# Finding the share of Ge replaced by C that gives Si5Ge6Sn (Pm) the wanted volume per atom

For Si5Ge6Sn (Pm), we search for the share of Ge replaced by C that gives a volume per atom of 15.036 Å³ within 0.600 Å³, calculating each setting with PET-MAD-S 1.6 in UPET. Keep in mind that calculations are available only at 0, 16.7, 66.7, 83.3 and 100 %, so the answer has to be one of these settings.

The first run, at 0 %, gives 22.496 Å³. Result of the first run, at an extreme setting: too high. Settings on one side are therefore excluded, and 16.7 % is run next. It gives 20.241 Å³.

Fitting a straight line to the last two results suggests 55 %. Rounding to the nearest available setting, we run 66.7 % and get 15.014 Å³. The result lies within the tolerance, and we are done.